Using r2SCAN+rVV10 in VASP, we calculate the density of 9 crystals of two elements one after another until one reaches 6.02 g/cm³ within 0.40 g/cm³. The table below lists the mean atomic mass of each candidate, which is known beforehand.

```
candidate,mean atomic mass (u)
HfIr3 (Cu3Au type),188.8
YAu2 (I4/mmm),160.9
IrRu4 (P-3m1),119.3
PbO (Pbcm),111.6
RuSe2 (P6_3/mmc),86.3
SnC (zinc blende),65.4
SiGe (wurtzite),50.4
Li3As (P6/mmm),23.9
RhRu5 (P-3m1),101.4
```

For crystals of two elements, earlier results link a higher mean atomic mass to a higher density in most cases, which directs the search. We start with RuSe2, whose density comes out at 7.01 g/cm³. The value exceeds the target, and we choose SnC, whose mean atomic mass is lower at 65.4 u. It gives 6.78 g/cm³. This is too high, so we turn to a crystal with a lower mean atomic mass: SiGe, with 50.4 u, gives 3.93 g/cm³. Search terminated without result. From the results so far and the search rule, the sought crystal should have a mean atomic mass between 50.4 u and 65.4 u. None of the untried candidates falls in this interval. Closest value obtained: 6.78 g/cm³, for SnC.